Question: for which pressure is the maximum zone-centre phonon frequency without LO shift of AlFe3 (Fm-3m) equal to 383.3 cm⁻¹, within 1.0 cm⁻¹? I settle it with calculations at the PBEsol level in VASP. Only the following settings can be computed: 0, 2.5, 5 and 10 GPa.

The first run, at 0 GPa, gives 369.3 cm⁻¹. Starting from the extreme setting gave a value that is too low, so I move inward to 2.5 GPa. The result is 376.4 cm⁻¹. A straight line through the last two runs reaches the target at about 4.9 GPa. The nearest available setting is 5 GPa, which gives 383.3 cm⁻¹. That is close enough to the target of 383.3 cm⁻¹, and I stop.

I collect all of these runs in the following table, in the order in which I made them.

```
pressure (GPa)  max. phonon at Γ, no LO shift (cm⁻¹)
0                                              369.3
2.5                                            376.4
5                                              383.3
```